Task: find which of 11 crystals that contain platinum has a maximum atomic spin moment of 1.38 μB, within 0.05 μB. The maximum atomic spin moment is calculated for one candidate at a time with LDA in GPAW. The structures were relaxed beforehand with rev-vdW-DF2.

Earlier calculations give the density of states near the Fermi level of each candidate:

| candidate | structure | DOS within 0.2 eV of the Fermi level (states/eV per atom) |
|---|---|---|
| VPtTe2Se2 | P3m1 | 0.533 |
| HfVPtSe6 | P3m1 | 0.365 |
| TiPtTe2Se2 | P-3m1 | 0.670 |
| VPtSnSe6 | P3m1 | 0.374 |
| VPtTe2Se2 | P-6m2 | 0.778 |
| PtReSe4 | P3m1 | 0.602 |
| CrPtSe4 | P-3m1 | 0.400 |
| VPtSe2S2 | P3m1 | 0.414 |
| VPtSe4 | P-3m1 | 0.456 |
| TiVPtSe6 | P3m1 | 0.430 |
| ZrVPtSe6 | P3m1 | 0.388 |

For crystals that contain platinum, the maximum atomic spin moment is mostly smaller where the density of states near the Fermi level is higher, according to earlier results. The next candidate is chosen on this basis.

The search starts with VPtTe2Se2 (P-6m2), whose maximum atomic spin moment comes out as 0.14 μB.

The result lies below the target, so the search moves to a lower density of states near the Fermi level. VPtTe2Se2 (P3m1), at 0.533 states/eV per atom, gives 1.41 μB.

This crystal is the match, found after two runs.